Sought: one of 9 crystals that contain potassium with a band gap of 2.367 eV, within 0.200 eV. Candidates are calculated one at a time with PBEsol+D3 in SIESTA. The candidates and their known mean atomic mass are as follows.

| candidate | structure | mean atomic mass (u) |
|---|---|---|
| Rb2KAlF6 | Fm-3m | 35.1 |
| KAlO2 | Fd-3m | 24.5 |
| KCdF3 | cubic perovskite | 41.7 |
| Rb4KNaAu2O2 | P4/mmm | 83.0 |
| KAg2PS4 | I-42m | 51.8 |
| KTlO2 | Fd-3m | 68.9 |
| KNaH2 | P4/mmm | 16.0 |
| K2Te | antifluorite | 68.6 |
| KCl | rock salt | 37.3 |

Among crystals that contain potassium, those with a higher mean atomic mass have mostly had a smaller band gap in earlier results, and the search uses this.

1. Starting with KCl gives a band gap of 5.224 eV.
2. This is too high, so the next candidate has a higher mean atomic mass: K2Te, with 68.6 u. It gives 2.316 eV.

This meets the target within the tolerance, so the search ends here with this crystal.